I am looking for a crystal among 9 crystals that contain sodium whose maximum zone-centre phonon frequency without LO shift is 131.8 cm⁻¹, within 8.0 cm⁻¹. Each candidate is calculated in turn with r2SCAN in GPAW. The candidates and their known mean atomic masses are:

<table>
<tr><th>candidate</th><th>mean atomic mass (u)</th></tr>
<tr><td>NaAlTe2 (I-42d)</td><td>76.29</td></tr>
<tr><td>NaLi2As (Heusler)</td><td>27.95</td></tr>
<tr><td>CsNa2P (Heusler)</td><td>52.47</td></tr>
<tr><td>NaPb (P4/mmm)</td><td>115.09</td></tr>
<tr><td>NaAg2 (cubic Laves)</td><td>79.58</td></tr>
<tr><td>NaPb3 (Cu3Au type)</td><td>161.15</td></tr>
<tr><td>NaLi2P (Heusler)</td><td>16.96</td></tr>
<tr><td>NaLi2Sb (Heusler)</td><td>39.66</td></tr>
<tr><td>NaZn2 (P6/mmm)</td><td>51.25</td></tr>
</table>

The choice is guided by earlier results for crystals that contain sodium. In these, crystals with a higher mean atomic mass mostly have a lower maximum zone-centre phonon frequency without LO shift.

The calculation for NaLi2As, the first candidate, gives 333.4 cm⁻¹. Too high, so I pick NaPb, whose mean atomic mass is higher at 115.09 u. Its result is 158.5 cm⁻¹. The result is above the target. I turn to a crystal with a higher mean atomic mass, NaPb3 (161.15 u), which gives 139.4 cm⁻¹. So this is the crystal that fits the target of 131.8 cm⁻¹. The search ends after three runs.